Searching crystals that contain titanium for a wanted Young's modulus

Here we search 10 crystals that contain titanium for a Young's modulus of 144.6 GPa. The tolerance is 10.0 GPa. We calculate one candidate after the other with MACE-MPA-0 in MACE.

We already know the volume per atom of each candidate from earlier calculations:

| candidate | volume per atom (Å³) |
|---|---|
| BaSrTiRuO6 (F-43m) | 12.85 |
| La2Ti2SO5 (P4/mmm) | 13.95 |
| Ti2NiIrSi2 (Pmn2_1) | 14.05 |
| Ti2TaN3 (Cm) | 10.17 |
| Ti3N2 (R-3m) | 11.25 |
| Ti3Al8Mo (Imm2) | 15.58 |
| MgTiNi2Bi2 (R3m) | 19.66 |
| ZrTiGe (I4/mmm) | 18.47 |
| TiNbC2 (P4/mmm) | 10.80 |
| Zr5TiV2C4N4 (P2/m) | 11.33 |

To choose, we use what earlier results show for crystals that contain titanium. Those with a larger volume per atom mostly have a lower Young's modulus.

Our first calculation is for Zr5TiV2C4N4. It gives 381.3 GPa.

Too high. The next candidate should have a larger volume per atom. We choose ZrTiGe, whose volume per atom is 18.47 Å³, and get 147.1 GPa.

The search is over after two runs: this crystal is the one we were looking for.